For C (P6_3/mmc), the aim is to locate the biaxial strain in the (10-10) plane at which the minimum direct gap equals 3.92 eV within 0.05 eV. The runs below were done with PBE in VASP 6.6.1. For this question the available runs cover -4.5, -3, -1.5 and 0 % only.

The opening run is made at 0 % and comes out at 4.96 eV. Too high at the extreme setting, so the next run moves inward. At −1.5 % the result is 4.67 eV. By a linear estimate from the last two runs, the target should lie near −5.4 %. Using the closest available setting, −4.5 %, gives 3.92 eV. The value is close enough to the target of 3.92 eV, which ends the search after three runs.